Which of 12 crystals of three elements has a mean nearest-neighbour distance of 2.72 Å, within 0.04 Å? Calculations with PBE in the unnamed code answer this, one candidate at a time.

The mean atomic mass is already known for every candidate and is listed in the table below.

| candidate | mean atomic mass (u) |
|---|---|
| NbPO5 (P4/nmm) | 29 |
| Cd6As3P (R-3m) | 93 |
| Co8CN (Fm-3m) | 50 |
| Sn6As3P (R-3m) | 97 |
| Ni5CuSn6 (P-3m1) | 89 |
| Li2MgHg (P4/mmm) | 60 |
| VCrPt4 (C2/m) | 147 |
| LiSbSe2 (Cmme) | 72 |
| HfSn3S8 (I-42m) | 66 |
| HfPdSi (Pnma) | 104 |
| Na2InPb (P6_3/mmc) | 92 |
| AlCuO2 (R-3m) | 31 |

The candidates are chosen with a rule drawn from earlier results for crystals of three elements, in which those with a higher mean atomic mass have mostly shown a larger mean nearest-neighbour distance.

For the first candidate, Sn6As3P, the mean nearest-neighbour distance is found to be 2.88 Å.

The value is above the target, and the next candidate is therefore Ni5CuSn6, whose mean atomic mass of 89 u is lower. Its result is 2.58 Å.

The last two results, read as a straight line, place the target at a mean atomic mass of about 93 u. This points to Cd6As3P, the nearest of the remaining candidates at 93 u, which gives 2.73 Å.

This meets the target 2.72 Å within the tolerance, and the search among the crystals concludes after three runs.